**Searching crystals of space group R-3m that contain bromine for a wanted volume per atom**

Here is the question. Which of these 11 crystals of space group R-3m that contain bromine has a volume per atom of 36.50 Å³, within 1.00 Å³? We calculate the volume per atom one candidate at a time, with PBE in Quantum ESPRESSO 7.5. One thing is known in advance: the mean atomic mass. This table gives it for each candidate.

```
candidate    mean atomic mass (u)
CuAg3Br2Cl2                    77
Ca2BrN                         44
Na2BrCl                        40
KLaBr4                         83
Ba2BrN                         92
Ag2BrCl                        83
Cs2Rb2PBr                      91
Cs2BrCl                        95
K2BrCl                         48
Sr2BrN                         67
SrCaBr4                        75
```

Earlier results for crystals of space group R-3m that contain bromine show a trend. Those with a higher mean atomic mass mostly have a larger volume per atom. We use this to guide the choice.

The first candidate is Cs2BrCl. Its volume per atom comes out at 47.14 Å³. Above target. We go to SrCaBr4, with its lower mean atomic mass of 75 u, and get 32.57 Å³. We fell short. So we pick KLaBr4, which has a higher mean atomic mass of 83 u. The result is 36.35 Å³. This is close enough to 36.50 Å³. So this crystal is the one we wanted.